**Search over biaxial strain in the (001) plane for a target strain normal to the plane in Ti4CN3 (Cmmm)**

For Ti4CN3 (Cmmm) we set out to find the biaxial strain in the (001) plane at which its strain normal to the plane reaches -0.773 %, within 0.100 %, by calculation with r2SCAN in VASP 6.6.1. Only the settings -2, -1, +1 and +2 % were available for runs, and no values between them have been computed.

The search opened with a run at -1 %, which gave 0.570 %.

Since a crystal that is stretched in a plane usually gets thinner across it, and the value found so far was too high, the search shifted to +2 %, where the result was -1.035 %.

Since the results at -1 % and +2 % bracket the target, the next run was placed at +1 %, in between, and gave -0.529 %.

The settings +1 % and +2 % are neighbours, and the target of -0.773 % lies between their results, yet both miss it by more than the tolerance allows. The closest result came from +1 %, at -0.529 %, and a linear interpolation suggests the target would be reached at about +1.5 %.